The aim is to find which of 10 crystals with the Heusler structure has a maximum zone-centre phonon frequency without LO shift of 309.09 cm⁻¹, within 6.00 cm⁻¹. The maximum zone-centre phonon frequency without LO shift is calculated with PBE in CP2K 2026.2, one candidate at a time.

The table below gives the mean nearest-neighbour distance of each candidate, taken from earlier calculations.

```
candidate  mean nearest-neighbour distance (Å)
IrWGe2                                   2.690
NbNiMo2                                  2.703
Ta2CdMo                                  2.857
Li2SnPb                                  3.073
NbAlOs2                                  2.690
Al2CoRu                                  2.544
LiGa2Pt                                  2.682
Ta2HgMo                                  2.864
Al2CoCu                                  2.526
Ta2ZnMo                                  2.787
```

Earlier results for crystals with the Heusler structure show that those with a larger mean nearest-neighbour distance mostly have a lower maximum zone-centre phonon frequency without LO shift. This trend guides the choice of the next candidate. The first calculation, for Li2SnPb, yields a maximum zone-centre phonon frequency without LO shift of 249.71 cm⁻¹. The result lies below the target, so the next choice is Ta2HgMo, with a smaller mean nearest-neighbour distance of 2.864 Å. This gives 181.80 cm⁻¹. Against the rule of thumb, Ta2HgMo gave a value further from the target. The mean nearest-neighbour distance alone does not decide the outcome, and the search goes on. To raise the value toward the target, we move to a smaller mean nearest-neighbour distance with Al2CoCu, whose mean nearest-neighbour distance is 2.526 Å. Its result is 310.11 cm⁻¹. This crystal is therefore the one that was looked for, and the search ends here.